We want to find the biaxial strain in the (111) plane at which the minimum direct gap of Mg4SiPbO8 (F-43m) reaches 1.89 eV, within 0.02 eV. To answer this, we run PBE calculations in CP2K. Before these calculations, the structures were relaxed with a different method, PBEsol. Calculations can be run only at the settings 0, +1, +2 and +3 %.

We start with 0 % and obtain 2.15 eV.

Too high at the first, end-of-range setting. That leaves settings on one side only. The next, +2 %, gives 1.88 eV. This value is close enough to the target, so the search is finished.